## Which strain along [110] under uniaxial stress gives CsSnIBr2 (P4/mmm) the wanted minimum direct gap

I want to know at which strain along [110] under uniaxial stress the minimum direct gap of CsSnIBr2 (P4/mmm) reaches 0.354 eV, within 0.006 eV. I answer this with LDA calculations in FLEUR. The crystal structures were relaxed beforehand with r2SCAN, not with the method used here. The available runs cover -2, -1, 0, +1 and +2 % and nothing in between.

My first calculation is at -1 %. It gives 0.271 eV. The value is too low. With a single run I cannot tell the direction, so I make a second run at -2 %, which gives 0.247 eV. A linear estimate gives about +2.5 %. The nearest available setting is +2 %, and there the value is 0.358 eV. That is close enough, so no further runs were needed.